Our task concerns Zr4Se3S5 (single layer). We look for the biaxial strain in its plane at which its band gap is 1.68 eV, within 0.02 eV. The calculations use HSE06@PBE and run in GPAW. All structures had been relaxed in advance. That relaxation used PBEsol, a different method. Keep in mind that only a few settings are available. They are 0, +0.8, +1.6 and +3.2 %.

Let us start with +1.6 %. The result is 1.79 eV. The target is lower than this. With only one run, the direction is unknown. So we also calculate at +3.2 %, which yields 1.99 eV.

A linear estimate from the last two runs points to about +0.72 %. We cannot use that exact value. The closest setting is +0.8 %, and it gives 1.68 eV. We have hit the target within the tolerance. The search is over.